For WMoO6 (P2_1/m), the biaxial strain in the (001) plane is varied until the band gap lies within 0.030 eV of 0.904 eV. The band gap at each setting is calculated with rev-vdW-DF2 in VASP. Runs are available only at -1.5, -0.75, 0, +0.75 and +1.5 %.

The first run, at 0 %, gives 1.089 eV. Since the result lies above the target and the direction of change is not yet known, a second run follows at +1.5 %: 1.397 eV. From the last two runs, a straight line places the target at roughly -0.90 %, so the nearest available setting, -0.75 %, is run next and gives 0.921 eV. This is within the tolerance, and the search ends.

For reference, the runs are listed below in the order performed.

<table>
<tr><th>strain (%)</th><th>band gap (eV)</th></tr>
<tr><td>0</td><td>1.089</td></tr>
<tr><td>1.5</td><td>1.397</td></tr>
<tr><td>-0.75</td><td>0.921</td></tr>
</table>